Which of 12 crystals that contain magnesium has an elastic constant C12 of 118 GPa, within 3 GPa? To answer this, we run MACE-MPA-0 calculations in MACE 0.3.16, one candidate at a time.

The table below lists the formation energy for each candidate, taken from earlier calculations.

```
candidate    structure  formation energy (eV/atom)
MgZnIn4O8        F-43m                     -1.8461
MgZnS2             R3m                     -1.1021
Mg3Cd2Se2S3        R3m                     -1.0476
Mg4TeSe2S         P3m1                     -1.1859
MgHgS2             R3m                     -0.7678
Y2Mg3Bi4         P-43m                     -0.2780
MgHgO2           P-4m2                     -1.5213
Mg2ZnHgO4       P4/mmm                     -1.6550
Mg2TaPt3        P4/mmm                     -0.7983
MgZr2As3Cl      P4/mmm                     -0.9266
MgZn2HgO4         P3m1                     -1.5156
Mg4SiSnO8        F-43m                     -2.6153
```

Among crystals that contain magnesium, a higher formation energy mostly goes with a lower elastic constant C12, according to earlier results. This guides which candidate I pick next. Our first calculation treats MgZnS2 and gives an elastic constant C12 of 47 GPa. Since the last value is too low, the next candidate is Mg4SiSnO8, with a lower formation energy of -2.6153 eV/atom. We obtain 118 GPa. This matches 118 GPa within the tolerance, so the search ends here after two runs.